Calculations with PBEsol in VASP 6.6.1 are carried out at several values of the pressure until the mean nearest-neighbour distance of GdBi2IO4 (P4/mmm) lies within 0.0020 Å of 2.3907 Å. The available runs are limited to the settings 0, 2, 4 and 6 GPa.

Starting at 0 GPa, one obtains 2.4300 Å.

The last value was too high, and pressure usually brings the atoms closer together. Accordingly, 2 GPa is tried next and yields 2.4146 Å.

Drawing a straight line through the two latest results gives roughly 5.1 GPa. The run is made at 6 GPa, the nearest available, and returns 2.3893 Å.

This falls within the tolerance of the target, so the search ends.